**Required biaxial strain in the (0001) plane for a given density of MnFe3Co2 (P-3m1)**

Goal: find the biaxial strain in the (0001) plane that brings the density of MnFe3Co2 (P-3m1) to 8.35 g/cm³ within 0.01 g/cm³, using PET-OMat-S calculations in UPET. For this check, calculations are possible at 0, +0.5, +1 and +1.5 % only, and I cannot add intermediate settings.

Starting point: 0 %, with a result of 8.39 g/cm³. Status: the value is too high. From physics, stretching a crystal usually lowers its density. I therefore ran +0.5 % next, which returned 8.35 g/cm³. This value is acceptable, and I stopped the search.